To find which of 11 crystals of space group Cmcm has a Debye temperature of 199 K within 9 K, candidates are calculated singly with SevenNet-l3i5 in SevenNet. The table lists the volume per atom of each candidate from earlier calculations.

| candidate | volume per atom (Å³) |
|---|---|
| CaIrS2O | 16.909 |
| MgHf2O5 | 13.473 |
| ZrSi | 17.841 |
| YSc2In2N5 | 12.863 |
| YBiSeO2 | 18.771 |
| HfCo2SiGe | 13.934 |
| Cu2S | 16.605 |
| Fe2Ni | 11.584 |
| CaIrS3 | 19.009 |
| LaRe2SiC | 16.583 |
| ThZnSe3 | 24.186 |

The choice among crystals of space group Cmcm is guided by earlier results. Within crystals of space group Cmcm, a larger volume per atom mostly comes with a lower Debye temperature. The search starts with MgHf2O5, which gives 418 K. This is too high, so a crystal with a larger volume per atom is next: CaIrS3, at 19.009 Å³. It gives 282 K. The target lies below this value, so ThZnSe3, at a larger volume per atom of 24.186 Å³, is calculated next: 198 K. This crystal satisfies the target, and no further candidates are needed.